The question is at which share of Cd replaced by Hg the volume per atom of ZnCd5Te3Se3 (Cm) reaches 30.87 Å³, within 0.02 Å³, and r2SCAN calculations in VASP are used to find it. The choice is restricted to 0, 20, 60, 80 and 100 %, since those are the only settings at which runs can be made.

The first run, at 20 %, gives 31.00 Å³. That is too high, and since a single run does not show which way to go, a second run was made at 0 %, giving 30.88 Å³. That is within the tolerance of the target, so the search stops here.